Using UPET and PET-MAD-S 1.6, the maximum zone-centre phonon frequency without LO shift of 9 crystals that contain silicon is calculated one candidate at a time until a value of 241.0 cm⁻¹ within 20.0 cm⁻¹ is found. Each candidate is listed below with its known mean atomic mass.

```
candidate	structure	mean atomic mass (u)
TaNbSi4	P2	64.4
HfSi3Ge2C2	Cm	54.0
Ga3Ir4Si	Im-3m	125.8
WSiGe	Cmmm	94.9
Ti3TaSi3Ge	Pmm2	60.2
Zr3Ta5Si8	Pm	87.7
ZrSiS	P4/nmm	50.5
Si7Ge2Sn	R3m	46.1
SiPbO4	I-4	49.9
```

Among crystals that contain silicon, a higher mean atomic mass has mostly gone with a lower maximum zone-centre phonon frequency without LO shift in earlier results. The choice of candidate is guided by this.

1. The maximum zone-centre phonon frequency without LO shift of HfSi3Ge2C2, taken first, comes out as 884.8 cm⁻¹.
2. A higher mean atomic mass is sought because the last value is too high. The candidate Ga3Ir4Si (125.8 u) is taken and gives 227.1 cm⁻¹.

The crystal sought is thereby found, and no further candidates are examined.